### Search among crystals that contain sulfur for a target maximum zone-centre phonon frequency without LO shift

To identify which of 13 crystals that contain sulfur had a maximum zone-centre phonon frequency without LO shift of 421 cm⁻¹ within 20 cm⁻¹, the candidates were calculated individually with PBE in VASP.

Earlier calculations had already provided the mean nearest-neighbour distance for each candidate, as shown below.

| candidate | structure | mean nearest-neighbour distance (Å) |
|---|---|---|
| Eu2TeS | P4/mmm | 3.109 |
| Sb2Te2S | C2/m | 2.838 |
| GaCdS2Cl | P2/m | 2.497 |
| HgPbTeS | P3m1 | 2.807 |
| NaLuSeS | I4_1md | 2.735 |
| CdSnSeS | P4/mmm | 2.851 |
| Cs2TaNbS6 | Fm-3m | 2.668 |
| Cd4TeSeS2 | P3m1 | 2.633 |
| Be3HgSeS3 | P3m1 | 2.186 |
| MgS2 | R-3m | 2.269 |
| BeSO4 | I-4 | 1.507 |
| Al2HgS4 | spinel | 2.461 |
| Al5AgS8 | F-43m | 2.359 |

In earlier results for crystals that contain sulfur, crystals whose mean nearest-neighbour distance was larger mostly had a lower maximum zone-centre phonon frequency without LO shift. Candidates were chosen with this in mind. The first calculation, for MgS2, yielded 495 cm⁻¹. To lower the result, a candidate with a larger mean nearest-neighbour distance was selected, namely Al5AgS8 (2.359 Å). It gave 454 cm⁻¹. Being too high, the result led to the choice of Al2HgS4, a crystal with a larger mean nearest-neighbour distance of 2.461 Å, which yielded 415 cm⁻¹. This crystal matched the target of 421 cm⁻¹, and the search ended after three runs.